Finding a suitable substitution energy among tin-doped crystals

We ask which of 10 tin-doped crystals has a substitution energy of 1.886 eV, within 0.100 eV. The substitution energy is calculated with PET-OMAD-S+D3(BJ) in UPET 0.3.1, one candidate at a time. As a starting point, the following table gives the change in volume per atom of each candidate, taken from earlier calculations.

| candidate | crystal structure | defect | change in volume (%) |
|---|---|---|---|
| In5As4P | R3m | Sn-doped, cell of 30 atoms | 0.292 |
| Ga3InCu4O8 | P2/m | Sn-doped, cell of 32 atoms | 2.886 |
| In2SbP | P-4m2 | Sn-doped, cell of 32 atoms | -0.017 |
| Al5GaSb6 | P3m1 | Sn-doped, cell of 36 atoms | 0.947 |
| SiGeO4 | P-42_1m | Sn-doped, cell of 24 atoms | 3.859 |
| Sc4In3N7 | C2/m | Sn-doped, cell of 28 atoms | -0.219 |
| ZnTe | wurtzite | Sn-doped, cell of 36 atoms | 0.108 |
| SiC | R3m | Sn-doped, cell of 40 atoms | 2.393 |
| BiSb5Te6 | P3m1 | Sn-doped, cell of 36 atoms | 0.017 |
| Al3Ga2InAs3P3 | Cm | Sn-doped, cell of 36 atoms | 2.046 |

Earlier results give a useful pointer here: among tin-doped crystals, those with a larger change in volume per atom tend, in most cases, to have a higher substitution energy as well. The first candidate is Sn-doped Sc4In3N7, and its substitution energy comes out as -0.062 eV. That falls short of the target, which points to a larger change in volume per atom. The next candidate is Sn-doped SiC (2.393 %), and it yields 3.098 eV. Drawing a straight line through the two most recent results, the target corresponds to a change in volume per atom of roughly 1.391 %. Of the candidates left, Sn-doped Al5GaSb6 (0.947 %) is nearest, and its result is 0.345 eV. Fitting a straight line to the last two results places the target at a change in volume per atom of about 1.756 %. Among those left, Sn-doped Al3Ga2InAs3P3 with 2.046 % comes closest, and the calculation returns 1.880 eV. This crystal is therefore the one being looked for, and the search stops.